For FeB (Pnma), the biaxial strain in the (001) plane is sought at which the mean nearest-neighbour distance equals 1.9257 Å within 0.0020 Å. All runs use MACE-MPA-0 in MACE. Calculations are available only at the following settings: -2, -1, 0, +1 and +2 %.

At 0 %, the starting point, the result is 1.9527 Å.

It is known that stretching a crystal usually moves its atoms apart. With the current value too high, the next run uses −1 % and yields 1.9391 Å.

Drawing a straight line through the two latest results puts the target near −2.0 %. At −2 %, the nearest setting, the result is 1.9257 Å.

That result meets the target of 1.9257 Å within the tolerance, so no further runs are needed.